Using PBEsol in GPAW 26.7.0, I searched for the share of P replaced by As at which Al3In2P5 (Imm2) has a formation energy of -0.426 eV/atom, with a tolerance of 0.005 eV/atom. It should be said that runs could only be carried out at 0, 40, 60, 80 and 100 %, and no intermediate settings were considered.

The search began with a run at 60 %, giving -0.366 eV/atom.

This is too high. One result is not enough to tell which way to move, so a second run was done at 100 %, and it gives -0.331 eV/atom.

The last step went the wrong way, so the next run was on the other side, at 0 %. It gives -0.426 eV/atom.

This is within the tolerance, so the search ended here.